Control of mean nearest-neighbour distance in Sb (R-3m) by pressure

The task is to find the pressure at which Sb (R-3m) has a mean nearest-neighbour distance of 2.91 Å, to within 0.01 Å. Calculations with PBE, run in VASP, are used for this. Runs can be carried out at 0, 1.5, 3 and 6 GPa, and at no other setting.

We begin at 3 GPa, which yields 2.93 Å.

Result so far: too high. Physical basis for the next step: pressure usually brings the atoms closer together. Next setting: 6 GPa, giving 2.91 Å. The result lies within the tolerance of the target value, and the search stops after two runs.